The question is which biaxial strain in the (0001) plane gives W3MoSeS7 (P3m1) a band gap of 0.56 eV, with a tolerance of 0.02 eV. PBE+D3(BJ) calculations in the unnamed plane-wave code settle it. The choice is limited to -1, 0, +1 and +2 %, since calculations are possible at these settings and at no others.

A first run at +2 % yields 0.17 eV.

Since the first run already used an end setting and fell short, the remaining candidates all lie on one side of it. Of these, 0 % was tried next and gave 0.55 eV. That result is within the tolerance, and the search stops after two runs.